Search over pressure for a wanted change in volume per atom of NaBiO3 (R-3)

Sought: the pressure at which NaBiO3 (R-3) has a change in volume per atom of −6.98 %, within 0.30 %. Calculations with PBE in GPAW. Of all settings, only 1.5, 3, 4.5 and 6 GPa can be used for runs.

At 3 GPa: −4.97 %. Too high. One run does not show which way to go, so a second run at 6 GPa: −8.75 %.

By a straight line through the last two runs, the target lies at about 4.6 GPa. Run at 4.5 GPa, the nearest available: −6.97 %. This meets the target: −6.97 % at 4.5 GPa, reached in three runs.